### Screening crystals that contain lead for a target mean nearest-neighbour distance

This search covers 11 crystals that contain lead. The target mean nearest-neighbour distance is 2.839 Å, within 0.030 Å. Candidates are calculated one after the other with MACE-MPA-0 in MACE 0.3.16.

The mean atomic mass is already known for each candidate:

```
candidate,structure,mean atomic mass (u)
CaHfTiPbO6,I-4,57.0
PbP,P4/mmm,119.1
Ge2SnPb5C4,P3m1,112.3
Ba4Hf5PbO15,P4/mmm,75.6
Ge7Pb,P3m1,89.5
SnPbTeSe,P4/mmm,133.1
Ta2Pb4O9,P-3m1,89.0
Si4GeSn2PbO16,Cm,36.9
Y4Al2Si4SnPb,P-1,70.7
Mn2Rh2Pb3Sb,Pm,132.4
NiPbBi2O6,R3,78.0
```

The choice uses a trend seen before in crystals that contain lead. Crystals of this kind with a higher mean atomic mass mostly have a larger mean nearest-neighbour distance.

The first candidate, Ge2SnPb5C4, gives 2.435 Å. This is too low. The next choice is SnPbTeSe, whose mean atomic mass is higher, at 133.1 u. It gives 3.151 Å. A straight line through the last two results puts the target at a mean atomic mass of about 124.0 u. Of the candidates left, PbP comes nearest with 119.1 u, and it gives 2.931 Å. Result: no match found. The target was 2.839 Å. The search rule and the completed runs place the expected mean atomic mass between 112.3 u and 119.1 u. None of the remaining candidates falls in that interval. Closest value: 2.931 Å, for PbP.